This section identifies which of 9 crystals of three elements reaches a mean nearest-neighbour distance of 2.20 Å to within 0.02 Å. Each candidate is calculated in turn with MACE-MPA-0 in MACE. The table below gives the known mean atomic mass for every candidate.

\begin{tabular}{lr}
\hline
candidate & mean atomic mass (u) \\
\hline
SrGeN2 (P4/nmm) & 47 \\
SiGe6Sn3 (R3m) & 82 \\
CoPtGe2 (Pmn2\_1) & 100 \\
CrCo2Si (Heusler) & 49 \\
Mn2SiB (Pmn2\_1) & 37 \\
Mn3Co3S8 (R-3m) & 43 \\
CdPtPb (half-Heusler) & 172 \\
HfCo3C2 (P6/mmm) & 63 \\
MnFeNi6 (Fm-3m) & 58 \\
\hline
\end{tabular}

Among crystals of three elements, a higher mean atomic mass mostly goes with a larger mean nearest-neighbour distance, according to earlier results. The search uses this trend. As the first candidate, CrCo2Si has a mean nearest-neighbour distance of 2.44 Å. This is above the target, so a crystal with a lower mean atomic mass is next: Mn2SiB, with 37 u. It gives 2.09 Å. Linear estimation from the last two results points to a mean atomic mass of about 41 u. We take Mn3Co3S8, whose mean atomic mass of 43 u is the closest available, and obtain 2.20 Å. This crystal is therefore the one sought, found after three runs.